**Search over pressure for a target band gap of InI (Cmcm)**

Target: band gap of InI (Cmcm) equal to 0.55 eV, within 0.03 eV. The pressure needed is found from PBEsol calculations in Quantum ESPRESSO. No settings other than 0, 1, 2, 3 and 4 GPa can be run.

A first run at 0 GPa gives 0.87 eV.

Since the first run, at the outermost setting, came out too high, the search is confined to the settings on one side of it. The next run, at 2 GPa, gave 0.56 eV.

This meets the target of 0.55 eV within the tolerance. No further runs were made.